Finding the pressure that gives PtRu (WC type) a chosen change in volume per atom

Which pressure gives PtRu (WC type) a change in volume per atom of -0.721 %, within 0.090 %? This is found by calculation, with rev-vdW-DF2 in CP2K 2026.2. Runs are possible only at 2, 4, 6 and 8 GPa.

Starting at 6 GPa, the value comes out at -1.951 %. This falls short, but a single run gives no direction. A second run, at 4 GPa, gives -1.327 %. A straight line through the last two runs reaches the target at about 2.1 GPa. The nearest available setting, 2 GPa, gives -0.679 %. This is close enough, and the search ends.